### Matching a prescribed shear modulus within crystals of space group Pca2_1

This section identifies which of 10 crystals of space group Pca2_1 has a shear modulus of 59 GPa, within 2 GPa. The shear modulus is calculated for one candidate at a time with MACE-MPA-0 in MACE 0.3.16.

Each candidate's formation energy has been determined in earlier calculations. The values are as follows.

| candidate | formation energy (eV/atom) |
|---|---|
| CuSnO3 | −1.2413 |
| ZnAlNO | −1.5610 |
| LiGeNO | −1.2647 |
| TiNbO4 | −2.8983 |
| NiAsP | −0.2912 |
| HfO2 | −3.7090 |
| CdSnO3 | −1.4906 |
| PdPtTe4 | −0.3231 |
| ZnSnO3 | −1.6443 |
| LiSnNO | −0.9837 |

Earlier results for crystals of space group Pca2_1 show that those with a higher formation energy mostly have a lower shear modulus. This trend guides the choice of candidates.

The initial calculation, for PdPtTe4, yields 24 GPa. As the result falls short of the target, the next candidate has a lower formation energy. This is ZnAlNO, at −1.5610 eV/atom, which gives 74 GPa. Following a straight line through the two most recent results leads to a formation energy near −1.1896 eV/atom. The next candidate is therefore CuSnO3, at −1.2413 eV/atom, giving 59 GPa. This crystal thus meets the target of 59 GPa within the tolerance and ends the search after three runs.